For ZrNbF6 (Fm-3m), we seek the biaxial strain in the (001) plane that yields a strain normal to the plane of 0.48 % to within 0.05 %, by means of PBEsol calculations in GPAW 26.7.0. No settings other than -3, -1.5, +1.5 and +3 % were included in the calculations.

Starting at +3 %, we obtain -0.43 %. The result to date is too low. It is established that a crystal that is stretched in a plane usually gets thinner across it, so the search continues with +1.5 %, for which a value of -0.23 % is obtained.

The last two runs, joined by a straight line, indicate a setting of about -3.8 %. The nearest available choice is -3 %, returning 0.49 %. The target is reproduced within the tolerance, and the search terminates at this point.